The aim is to find, among 10 crystals that contain titanium, one with a lattice thermal conductivity at 300 K of 7.57 W/(m K) within 0.30 W/(m K). Candidates are calculated one after the other with r2SCAN in the unnamed plane-wave code. The following table lists the mean atomic mass of each candidate, which is already available.

```
candidate          mean atomic mass (u)
Sr6TiO8 (Fm-3m)                      47
MgTiO3 (R3c)                         24
Ba2TiSnO6 (Fm-3m)                    54
Ti2N2O (I4/mmm)                      28
TiO2 (Pbcn)                          27
ZrTiGe2O8 (Immm)                     34
TiGeO4 (Pmc2_1)                      31
CaTi2PbO6 (Pmm2)                     44
TiGeO4 (I4_1/a)                      31
BaTi2PbO6 (Pmm2)                     54
```

Since earlier results for crystals that contain titanium mostly pair a higher mean atomic mass with a lower lattice thermal conductivity at 300 K, the candidates are chosen accordingly.

We start with TiGeO4 (I4_1/a), which gives 5.45 W/(m K). Being below the target, this calls for a lower mean atomic mass. TiO2, at 27 u, gives 7.76 W/(m K). This crystal meets the target of 7.57 W/(m K) within the tolerance, and the search stops.